We have 10 crystals that contain niobium to choose from. We want one with a mean nearest-neighbour distance of 2.3913 Å, give or take 0.0300 Å. Each candidate is calculated in turn with LDA in SIESTA 5.4.2. The table below gives the known mean atomic mass of each candidate.

| candidate | mean atomic mass (u) |
|---|---|
| NbPCl (R3m) | 53.1 |
| TiNbO4 (Cmmm) | 34.1 |
| NbVSe4 (P-6m2) | 76.6 |
| NbBiTe3Se (Pmn2_1) | 127.3 |
| NbS2 (R3m) | 52.3 |
| YNbSe4 (P-6m2) | 82.9 |
| NbVIr2O8 (Imm2) | 54.7 |
| Ta3NbO10 (Cm) | 56.8 |
| Nb2AlC (P6_3/mmc) | 56.2 |
| TaNbO5 (Amm2) | 50.6 |

We can lean on earlier results for crystals that contain niobium. In those, crystals with a higher mean atomic mass mostly had a larger mean nearest-neighbour distance. The choice follows this trend.

We start with NbBiTe3Se. The result is 2.7494 Å. Too high. The next candidate should have a lower mean atomic mass. We choose YNbSe4, whose mean atomic mass is 82.9 u, and get 2.7086 Å. That is too high. So next we pick a crystal with a lower mean atomic mass: Ta3NbO10, at 56.8 u. It gives 1.9159 Å. The linear estimate from the last two results is a mean atomic mass of about 72.5 u. NbVSe4, at 76.6 u, is the nearest one left. Its result is 2.5354 Å. So far the results point to a window. The wanted crystal should have its mean atomic mass between 56.8 u and 76.6 u. That follows from the data and from the rule we searched by. But no untried candidate sits in that window, so the search closes empty. Closest so far: NbVSe4, with 2.5354 Å.